I ask which of 10 films with (010) faces has an ionisation energy of 5.617 eV, within 0.050 eV, and calculate the ionisation energy for one candidate at a time with HSE06@PBE in GPAW. The structures used here had been relaxed beforehand with PBEsol, not with the method of the calculations themselves. The band gap of each candidate is known from earlier calculations and is listed below.

| candidate | crystal structure | film | band gap (eV) |
|---|---|---|---|
| AlGaInN3(010) | Cm | 14.7 Å | 2.370 |
| AlGa3As2P2(010) | Cm | 9.8 Å | 1.477 |
| AgBi2S3Br(010) | P2_1/m | 10.0 Å | 2.044 |
| AlGaInP3(010) | Imm2 | 9.9 Å | 1.618 |
| Ge4Sn2Te3Se3(010) | Cm | 18.8 Å | 0.574 |
| GaBSO2(010) | Ima2 | 13.5 Å | 2.248 |
| AlB3PN3(010) | Cm | 4.2 Å | 1.537 |
| Na2LiN3O6(010) | Imm2 | 15.4 Å | 4.124 |
| ZrHfS4(010) | P2_1/c | 9.4 Å | 1.831 |
| ZnBe2CdTe3Se(010) | Cm | 10.3 Å | 2.720 |

Earlier results for films with (010) faces show that those with a larger band gap mostly have a higher ionisation energy, and I use this to guide the choice.

I start with AlGaInP3(010) and obtain 5.758 eV.

That is too high, so I turn to a crystal with a smaller band gap: AlGa3As2P2(010), whose band gap is 1.477 eV. It gives 5.621 eV.

With this result the crystal matches the target, and I stop.